**Finding the strain along [111] under uniaxial stress that gives AlN (rock salt) a chosen density**

Our task is to find the strain along [111] under uniaxial stress at which AlN (rock salt) has a density of 4.105 g/cm³, within 0.005 g/cm³. Calculations with PBE+D3, run in VASP 6.6.1, will answer it. Only the settings -1, 0, +1 and +2 % are open to calculation, and no values in between can be tried.

At +1 %, the starting point, the result is 4.073 g/cm³.

So far the value is too low. Physics gives a clear hint here: stretching a crystal usually lowers its density. Following that hint, we move to -1 % and obtain 4.143 g/cm³.

Drawing a straight line through the last two results, we expect the target at roughly +0.1 %. We run at 0 %, the closest available setting, and obtain 4.108 g/cm³.

This is within the tolerance, and the search ends here after three runs.